The question addressed here is what biaxial strain in its plane gives WS2 (single layer) a minimum direct gap of 1.751 eV, within 0.030 eV. It is answered by a sequence of PBE calculations in GPAW. Calculations are available only at the following settings: -2, -1, 0, +1 and +2 %.

Starting at 0 %, the value obtained is 1.816 eV. The result lies above the target. To establish the direction of the trend, a second run is performed at −2 %, with the result 2.110 eV. As the last step increased the distance from the target, the direction is reversed and a run at +1 % follows. It yields 1.687 eV. No available setting meets the tolerance. The target of 1.751 eV lies between the results for the neighbouring settings 0 % and +1 %, but neither is close enough. The closer of the two is +1 %, with 1.687 eV. Linear interpolation between the two results reaches the target at about +0.5 %.